This search looked for a crystal among 10 films that contain tin whose surface energy was 1.731 J/m² to within 0.030 J/m². Each candidate was calculated separately with PET-OMAD-S+D3(BJ) in UPET 0.3.1. Earlier calculations had already given mean nearest-neighbour distance for every candidate. These values are listed below.

| candidate | crystal structure | film | mean nearest-neighbour distance (Å) |
|---|---|---|---|
| Mg2Sn3O8(100) | C2/m | 14.8 Å | 2.0066 |
| CdSnO3(11-20) | R-3 | 11.0 Å | 2.0660 |
| SrSnO3(001) | Pnma | 5.8 Å | 2.0683 |
| MgSnO3(0001) | R-3 | 9.4 Å | 1.9877 |
| ZnSnAs2(110) | I-42d | 6.2 Å | 2.4669 |
| HfSnO4(010) | P2_1/m | 6.9 Å | 1.9859 |
| SnSiO4(010) | Cmmm | 9.6 Å | 1.8409 |
| SnO2(110) | rutile | 10.1 Å | 2.0212 |
| Sn3N4(0001) | P6_3/m | 3.5 Å | 2.0116 |
| SrSnS3(010) | Pnma | 5.8 Å | 2.5151 |

Candidates were picked using a trend seen in earlier results for films that contain tin, where those with a larger mean nearest-neighbour distance mostly showed a lower surface energy.

For the first candidate, SrSnO3(001), the calculated surface energy was 1.455 J/m². To bring the value up toward the target, HfSnO4(010) was taken next for its smaller mean nearest-neighbour distance of 1.9859 Å. The result was 1.666 J/m². Being too low, the value called for a crystal with a smaller mean nearest-neighbour distance. SnSiO4(010), at 1.8409 Å, was chosen and gave 1.744 J/m². This crystal was accepted as the one sought, which ended the search.